The aim here is to find at which pressure the mean nearest-neighbour distance of TaAlGe2O6 (Fm-3m) comes to 2.0123 Å, within 0.0010 Å. I answer this with LDA calculations in VASP. Calculations can be carried out only at the following settings: 0, 2, 4, 6 and 8 GPa.

I began at 0 GPa and obtained 2.0269 Å. The value obtained so far was too high. Since pressure usually brings the atoms closer together, I chose 4 GPa as the next setting, which gave 2.0127 Å. The result agrees with the target within the tolerance, and the search was complete after two runs.